# Sr (fcc): lattice parameter a against pressure

At what pressure does the lattice parameter a of Sr (fcc) reach 5.7309 Å, within 0.0090 Å? To be settled by PBEsol calculations in Quantum ESPRESSO 7.5. Possible settings for the runs: 0, 0.5, 1 and 1.5 GPa only.

Starting at 0 GPa gives 5.9163 Å. 0.5 GPa next, because the value is too high and pressure usually shortens the lattice parameters. Result: 5.8474 Å. The last two runs, joined by a straight line, meet the target at roughly 1.35 GPa. Using 1.5 GPa, the nearest available, gives 5.7313 Å. That meets the target of 5.7309 Å within tolerance. No further runs needed.